To find which of 14 point defects in crystals that contain molybdenum has a change in volume per atom of -0.82 % within 0.20 %, I calculated the change in volume per atom for one candidate at a time with PET-OMat-S+D3(BJ) in UPET 0.3.1.

From earlier calculations we already know the distance to the site's neighbours of each candidate:

```
candidate   crystal structure                                                                defect  mean distance to neighbours (Å)
WMoTeS3                  P3m1                                            Bi-doped, cell of 24 atoms                            2.891
MoSe2                P6_3/mmc    Fe-doped, −2% biaxial strain in the (0001) plane, cell of 24 atoms                            2.440
MoTe4Br                   P-1                                            Cl-doped, cell of 24 atoms                            2.675
MoSeS                    P3m1                                                                25% Sb                            2.771
WMo3SeS7                 P3m1                                                              11.1% Re                            2.389
Mo4TeSeS6                  Pm                                            Bi-doped, cell of 24 atoms                            2.848
Mo4Te2SeS5               P3m1                                                                25% Bi                            2.712
WMoTeSe3                 P3m1                                                                25% In                            2.724
WMo3Se5S3                P3m1                                            As-doped, cell of 36 atoms                            2.563
W2Mo2Se5S3               P3m1                                            Sb-doped, cell of 36 atoms                            2.738
Mo2TeSe3                 P3m1  Bi-doped, −1.5% biaxial strain in the (0001) plane, cell of 24 atoms                            2.835
W2Mo2TeSe7                 Cm                                            As-doped, cell of 48 atoms                            2.573
W3MoTe4Se4               Pmm2                                                                25% Bi                            2.875
W3MoSe8                  Pmm2                                            Cl-doped, cell of 24 atoms                            2.482
```

A rule of thumb from earlier work on point defects in crystals that contain molybdenum: where the distance to the site's neighbours is larger, the change in volume per atom is mostly larger. This guides the choice here.

1. The first candidate is Bi-doped WMoTeS3, and its change in volume per atom comes out at 0.32 %.
2. We are above the target, so I chose Bi-doped Mo2TeSe3, which has a smaller distance to the site's neighbours (2.835 Å). The calculation gives 1.69 %.
3. Contrary to the rule of thumb, Bi-doped Mo2TeSe3 ends up further from the target, so other things besides the distance to the site's neighbours matter. To bring the value down, the next candidate needs a smaller distance to the site's neighbours. That is Cl-doped MoTe4Br, with 2.675 Å, which gives -0.67 %.

So this crystal is the one, found after three runs.